At what share of Ti replaced by Sn does the density of HfTi3O8 (Immm) come to 5.63 g/cm³, within 0.09 g/cm³? I answered this with r2SCAN calculations in VASP. For this part of the report, the only settings that could be modelled were 0, 33.3, 66.7 and 100 %.

A first run was made at 66.7 %, and the result is 6.93 g/cm³. This is too high, and one run does not show which way to go, so a second run was made at 0 %. It gives 5.69 g/cm³. This is within the tolerance, so the search ended here.